A target formation energy among crystals that contain tantalum

Candidates: 17 crystals that contain tantalum. Target formation energy: -0.9852 eV/atom, within 0.0600 eV/atom. Method: PET-MAD-S 1.6 in UPET, one candidate at a time.

The volume per atom of every candidate is known from earlier calculations. It is listed below.

| candidate | volume per atom (Å³) |
|---|---|
| ZrTaNb2N4 (P-6m2) | 11.0 |
| TaNbWC3 (I4mm) | 10.9 |
| TaMoC2 (P-6m2) | 11.0 |
| TaW2 (Fmmm) | 16.5 |
| HfTaC2 (Pm) | 11.7 |
| TaNbCN (Pmm2) | 11.2 |
| TaNb2N3 (Cm) | 10.9 |
| ZrTaSi2 (Cmmm) | 17.0 |
| TiTaAl6 (P-6m2) | 15.6 |
| ZrTaSi2 (Pmn2_1) | 16.2 |
| TaW2 (CdI2 type) | 16.5 |
| TaAl6W (P4/mmm) | 15.2 |
| Ta4CN2 (I4/mmm) | 12.0 |
| TiTa2Nb3N6 (Cm) | 10.6 |
| TaNbMo2 (P2/m) | 16.8 |
| Hf2Ta (P3m1) | 20.5 |
| TaSiGe2 (R3m) | 22.9 |

Among crystals that contain tantalum, a larger volume per atom mostly goes with a higher formation energy. Earlier results show this. The choice of candidate follows it.

1. Candidate one is TaAl6W. Result: -0.2938 eV/atom.
2. That is too high. The next candidate has a smaller volume per atom: TiTa2Nb3N6, at 10.6 Å³. It gives -1.2877 eV/atom.
3. Linear estimate for the volume per atom: about 12.0 Å³. Nearest remaining candidate: Ta4CN2, at 12.0 Å³. Result: -0.9187 eV/atom.
4. A straight line through the last two results puts the target at a volume per atom of about 11.7 Å³. Of the remaining candidates, HfTaC2 comes nearest, at 11.7 Å³. It gives -0.9512 eV/atom.

This crystal meets the target of -0.9852 eV/atom. The search stops.